Adjusting strain along the line at right angles to a shortest lattice vector under uniaxial stress to reach a chosen mean nearest-neighbour distance in Ga4SeS3 (single layer)

Task: find the strain along the line at right angles to a shortest lattice vector under uniaxial stress at which the mean nearest-neighbour distance of Ga4SeS3 (single layer) reached 2.3501 Å, within 0.0008 Å. Calculations were run with r2SCAN in GPAW. Only the settings -1.6, -0.8, 0, +0.8 and +1.6 % were available for runs.

Run 1 was made at 0 % and gave 2.3614 Å. The value so far was too high. Since stretching a crystal usually moves its atoms apart, the next run used -1.6 %, on the side this pointed to, and gave 2.3501 Å. That met the target within the tolerance. The search was closed after two runs.